## Determination of the thickness of a film with (001) faces required for a target mean nearest-neighbour distance in RhO2 (rutile)

Calculations at the SevenNet-l3i5 level with SevenNet 0.13.0 were used to find the thickness of a film with (001) faces for which the mean nearest-neighbour distance of RhO2 (rutile) equals 1.9112 Å to within 0.0020 Å. The search is limited to the values 4.7, 6.2, 7.8 and 9.3 Å, at which calculations can be performed.

The search was started at 6.2 Å, where 1.8843 Å was found. A second run at 9.3 Å was made to determine the direction, since the first value was too low. It yielded 1.9118 Å. Agreement within the tolerance was thereby reached after two runs, and the search was ended.